What share of Cl replaced by Br gives Cs2InAgCl6 (Fm-3m) the band gap we want?

We want the share of Cl replaced by Br at which Cs2InAgCl6 (Fm-3m) has a band gap of 0.379 eV, to within 0.050 eV, and we find it with WC calculations in PySCF. The structures themselves were not relaxed in these calculations. That step had been done earlier with PBEsol. The possible settings are 0, 16.7, 50 and 100 %. Runs at other values are not an option.

At 100 %, the first calculation comes out at 0.000 eV.

The opening run sat at one end of the range of settings, and its value was too low. With only one direction left to explore, we move to 50 %, which produces 0.270 eV.

A straight line through the last two runs reaches the target at about 30 %. The nearest available setting is 16.7 %, which gives 0.537 eV.

The target of 0.379 eV turns out to lie in a gap between two neighbouring settings, 16.7 % and 50 %. Neither result is within the tolerance, so no setting qualifies. The closer one is 50 %, with 0.270 eV, and a straight-line estimate between them places the target at about 36 %.

Here is the full list of runs, set out in the order in which they were made.

| share replaced (%) | band gap (eV) |
|---|---|
| 100 | 0.000 |
| 50 | 0.270 |
| 16.7 | 0.537 |